Which of 13 crystals of space group R-3m that contain selenium had a volume per atom of 16.9 Å³, within 0.5 Å³? We calculated one candidate after another with PBEsol in VASP.

For guidance, the mean atomic mass was already available for every candidate, as listed.

| candidate | mean atomic mass (u) |
|---|---|
| Ni2SeS | 57.10 |
| LiDySe2 | 81.85 |
| Gd2TeSe | 130.27 |
| BaHgSe2 | 123.97 |
| Pb5SeS4 | 124.32 |
| ZrSn3Se8 | 89.93 |
| CoNiSe2 | 68.89 |
| Ca2SeS | 47.80 |
| SrPbSe2 | 113.19 |
| Cd4TeSe3 | 101.77 |
| Cd4SnSe3S2 | 86.94 |
| LaTaSe2O2 | 84.97 |
| Pb2SeS | 131.36 |

The choice was guided by earlier results for crystals of space group R-3m that contain selenium: a higher mean atomic mass mostly went with a larger volume per atom.

1. First, Pb2SeS was calculated and gave 27.0 Å³.
2. Since the result was too high, we chose Cd4SnSe3S2, with a lower mean atomic mass of 86.94 u. It gave 22.0 Å³.
3. This was too high, so the next candidate had a lower mean atomic mass: CoNiSe2, at 68.89 u. It gave 17.1 Å³.

That matched the target of 16.9 Å³, so the search stopped after three runs.